Target: a maximum zone-centre phonon frequency without LO shift of 703 cm⁻¹, within 20 cm⁻¹, among 10 crystals that contain aluminium. Each candidate is calculated in turn with SevenNet-0 in SevenNet.

Earlier calculations give the volume per atom for every candidate, as listed below.

\begin{tabular}{lr}
\hline
candidate & volume per atom (Å³) \\
\hline
TiAlBi2O6 (P4/mmm) & 11.95 \\
Ti2AlAgO6 (P4/mmm) & 11.23 \\
La2Al3BiO9 (Cmmm) & 10.97 \\
Mn2AlSb (P2\_1) & 15.00 \\
AlGa2SbAs2 (P3m1) & 25.54 \\
AlInO3 (R3c) & 10.56 \\
GdY3Al4O12 (Pm) & 10.53 \\
ZrAlMo4N6 (P-3m1) & 10.35 \\
BaTa2Al2Pb3O12 (I4mm) & 12.73 \\
AlGa5Sb5N (Cm) & 27.21 \\
\hline
\end{tabular}

Within crystals that contain aluminium, the volume per atom and the maximum zone-centre phonon frequency without LO shift have tended to move in opposite directions: those with a larger volume per atom mostly have a lower maximum zone-centre phonon frequency without LO shift. This informs the choice.

A first calculation for AlInO3 returns 649 cm⁻¹. Too low. Moving to a smaller volume per atom, the next candidate is ZrAlMo4N6 (10.35 Å³), which gives 782 cm⁻¹. Next, GdY3Al4O12, picked for its larger volume per atom of 10.53 Å³ because the last value was too high. It returns 700 cm⁻¹. The crystal meets the requirement, so no further candidates are checked. Total: three runs.